# A crystal with the wanted minimum direct gap, picked from crystals that contain lead

This search goes through 11 crystals that contain lead looking for a minimum direct gap of 3.2 eV (tolerance 0.1 eV). Each candidate is calculated on its own, using PBEsol in SIESTA. The table below gives the formation energy of each candidate, taken from earlier calculations.

```
candidate     structure  formation energy (eV/atom)
BaSn2PbO6          Pmm2                     −1.8430
Sr2HfPbO6          Amm2                     −2.6302
MgPbSeS            P3m1                     −0.7899
Pb2SeS             Pmmn                     −0.6173
SrHf2PbO6        P4/mmm                     −3.1350
Cs4CdPb3Br12      Im-3m                     −1.5403
WPb2O5             Pnma                     −1.8019
SiPbC2              R3m                      0.8751
SiPbF6              R-3                     −2.9250
Pb5TeS4           I-4m2                     −0.2963
K2CdPbCl6        P4/mmm                     −1.6304
```

Earlier work on crystals that contain lead suggests a rule of thumb: where the formation energy is higher, the minimum direct gap is mostly smaller. We follow it here.

SiPbC2 goes first and gives 1.0 eV. Too low, so we chose MgPbSeS, with a lower formation energy of −0.7899 eV/atom. It gives 1.2 eV. Below target. Next is Sr2HfPbO6, with a lower formation energy (−2.6302 eV/atom). Result: 1.1 eV. That went the wrong way for Sr2HfPbO6. Formation energy clearly isn't the whole story, but the search goes on. With the result too low, I selected SrHf2PbO6, which has a lower formation energy of −3.1350 eV/atom. It yielded 3.2 eV. This one fits 3.2 eV within the tolerance, so the search ends here after four runs.